The pressure at which MgZnO2 (P-4m2) reaches a set minimum direct gap

Runs with r2SCAN+D3(BJ) in the unnamed plane-wave code are used to find the pressure at which MgZnO2 (P-4m2) reaches a minimum direct gap of 2.939 eV. A deviation of up to 0.020 eV is accepted. Calculations are available only at 0, 5, 10 and 15 GPa.

Run 1 is at 0 GPa and gives 2.562 eV. The first run used an extreme setting. Its value was too low. Only settings on one side remain. The next run uses 10 GPa. It gives 2.769 eV.

A linear estimate gives about 18.2 GPa. The run is made at 15 GPa, as close as the settings allow. The result is 2.930 eV. The target of 2.939 eV is reached within the tolerance. The search ends after three runs.